# AlAuTe2 (P3m1): solving for the biaxial strain in the (0001) plane at a given mean nearest-neighbour distance

Target: a mean nearest-neighbour distance of 2.662 Å for AlAuTe2 (P3m1), give or take 0.001 Å. The setting to find is the biaxial strain in the (0001) plane. Calculations are done with MACE-MPA-0 in MACE. The available settings are -3.6, -2.4, -1.2 and 0 %. There are no runs at any other setting.

Starting point: -3.6 %, which gives 2.649 Å. We know that stretching a crystal usually moves its atoms apart. With the current value too low, that points to -2.4 %, and the run there gives 2.655 Å.

A straight line through the last two runs reaches the target at about -1.0 %. The nearest available setting is -1.2 %, which gives 2.662 Å. Inside the tolerance. The search finishes after three runs.